Among 13 crystals that contain gallium, the aim is a formation energy of -0.493 eV/atom within 0.020 eV/atom. Candidates are calculated one after another with PBE in VASP 6.6.1. Already available for all candidates is the mean atomic mass, listed here.

<table>
<tr><th>candidate</th><th>structure</th><th>mean atomic mass (u)</th></tr>
<tr><td>GaIn2Sb3</td><td>Cc</td><td>110.77</td></tr>
<tr><td>AlGa4SbN6</td><td>P3m1</td><td>42.64</td></tr>
<tr><td>Ga4In2As5P</td><td>Pm</td><td>76.18</td></tr>
<tr><td>AlGa4P5</td><td>Cm</td><td>46.07</td></tr>
<tr><td>Lu3Ga2Co6</td><td>Im-3m</td><td>92.54</td></tr>
<tr><td>GaIn5N6</td><td>Cm</td><td>60.66</td></tr>
<tr><td>LuGaFe2</td><td>Pnma</td><td>89.10</td></tr>
<tr><td>Lu2Ga8Fe</td><td>P4/mmm</td><td>87.60</td></tr>
<tr><td>Ga3In2Sb2As3</td><td>Imm2</td><td>90.71</td></tr>
<tr><td>AlGaIn2As4</td><td>R3m</td><td>78.25</td></tr>
<tr><td>Mg5ZnAl3GaO12</td><td>Cm</td><td>24.07</td></tr>
<tr><td>YGa4Co</td><td>Cmcm</td><td>71.12</td></tr>
<tr><td>Y3Ga9Fe2</td><td>C2/m</td><td>71.85</td></tr>
</table>

Guiding the choice is a trend seen in earlier results for crystals that contain gallium: a higher mean atomic mass mostly goes with a higher formation energy.

The first candidate is AlGaIn2As4, with a formation energy of -0.301 eV/atom. For YGa4Co, chosen for its lower mean atomic mass of 71.12 u after a result that was too high, the calculation gives -0.498 eV/atom. The target is met by YGa4Co, at -0.498 eV/atom.